### Finding the share of P replaced by As that gives ZnSiP2 (I-42d) the density I want

The aim is to locate the share of P replaced by As for which the density of ZnSiP2 (I-42d) comes to 4.100 g/cm³ within 0.060 g/cm³, using PET-OMAD-S in UPET 0.3.1. The choice is restricted to 0, 25, 50, 75 and 100 %, since those are the only settings at which runs can be made.

At 100 %, the first result is 4.723 g/cm³. The first run used the setting at the very end of the range, and its result was too high, so the search continued with the settings on the only side left, beginning with 75 %. It gave 4.446 g/cm³. A linear estimate from the last two results points to roughly 44 %. Running at 50 %, the nearest setting to that, gives 4.141 g/cm³. That falls within the tolerance, so no further runs are needed.